# Selection by effective electron mass among crystals that contain lead

From a set of 13 crystals that contain lead, a crystal with an effective electron mass of 0.15 mₑ, within 0.03 mₑ, is to be found by successive r2SCAN calculations with VASP 6.6.1.

Earlier calculations provide the band gap of every candidate, and these values are collected below.

| candidate | band gap (eV) |
|---|---|
| BaSrTiPbO6 (Pmm2) | 1.6 |
| Sr2TiPbO6 (Amm2) | 1.2 |
| Sn2Pb3O7 (Cmcm) | 2.7 |
| LaTaPb2O6 (Fm-3m) | 2.1 |
| WMoPb2O8 (I-4) | 3.2 |
| Cd3PbS4 (R3m) | 1.7 |
| CaTi2PbO6 (Amm2) | 2.7 |
| Pb5Te2SeS2 (I4mm) | 0.8 |
| Mg2SiPbP4 (I-4) | 1.1 |
| CdPb4Te5 (C2/m) | 0.6 |
| CaZrTiPbO6 (I-4) | 2.9 |
| CaZr2PbO6 (P4/mmm) | 3.4 |
| CdPbTe2 (P3m1) | 1.1 |

Candidates are selected on the basis that, for crystals that contain lead, earlier results mostly link a larger band gap with a larger effective electron mass.

Mg2SiPbP4 is calculated first and gives 0.36 mₑ. The result lies above the target, and the next candidate is therefore CdPb4Te5, whose band gap is smaller at 0.6 eV. A value of 0.15 mₑ is obtained. This result is within the tolerance, so this crystal was identified as the one sought.